For FeSi (P2_13), the biaxial strain in the (111) plane is varied until the mean nearest-neighbour distance reaches 2.279 Å, within 0.001 Å. Each value comes from PBE in GPAW. Settings available for runs: -1, -0.5, 0, +0.5 and +1 %. Intermediate values are not covered.

We start at 0 % and obtain 2.286 Å.

The value so far is too high. Since stretching a crystal usually moves its atoms apart, the next setting is -0.5 %, which gives 2.282 Å.

The last two runs, joined by a straight line, point to about -0.88 %. The closest setting we can use is -1 %, giving 2.278 Å.

The result lies within the tolerance, and the search ends after three runs.